At which biaxial strain in the (110) plane does the density of states near the Fermi level of ScHfFe4 (F-43m) come to 0.904 states/eV per atom, within 0.008 states/eV per atom? We determine this with PBEsol in GPAW. Calculations are possible at -3, -1.5, 0, +1.5 and +3 % and at no intermediate or further settings.

The first run, at 0 %, gives 0.801 states/eV per atom. The value is too low. With only one run we cannot tell the direction, so we try -1.5 % as well and obtain 0.839 states/eV per atom.

From a linear estimate through the last two runs, the target lies at about -4.1 %. The closest setting we can use is -3 %, which gives 0.904 states/eV per atom. With this value inside the tolerance, no further run is needed.